Searching crystals of space group Amm2 that contain oxygen for a target shear modulus

Using MACE-MPA-0 in MACE 0.3.16, we look through 11 crystals of space group Amm2 that contain oxygen one by one for a shear modulus of 69 GPa, within 2 GPa.

Earlier calculations provide the formation energy for every candidate, shown here.

| candidate | formation energy (eV/atom) |
|---|---|
| Sr2ScTaO6 | -3.30 |
| CaMg5GeSnO2 | -1.20 |
| Hf4ZnCdO10 | -3.09 |
| Cd2Ag2AsPO8 | -1.40 |
| La2YScO6 | -3.62 |
| Ca8Bi3SbO2 | -1.58 |
| Ba3ZrHfSnO9 | -3.08 |
| BaSrZr2O6 | -3.37 |
| ZrTiPb2O6 | -2.52 |
| ZrTi3N4O2 | -2.05 |
| Ca3Ti2SnO9 | -2.94 |

For crystals of space group Amm2 that contain oxygen, previous results suggest that the shear modulus is usually lower when the formation energy is higher. This steers the search.

For ZrTi3N4O2, the first candidate, the calculated shear modulus is 34 GPa. This is below the target, so we move to a crystal with a lower formation energy, namely BaSrZr2O6 (-3.37 eV/atom), which gives 76 GPa. From a straight line through the last two results, the formation energy we want is about -3.15 eV/atom. The nearest remaining candidate is Hf4ZnCdO10 (-3.09 eV/atom), giving 49 GPa. The last two results, taken on a straight line, reach the target at a formation energy of approximately -3.30 eV/atom. The candidate closest to this value is Sr2ScTaO6 (-3.30 eV/atom), for which the result is 69 GPa. This is the crystal in question, found after four runs.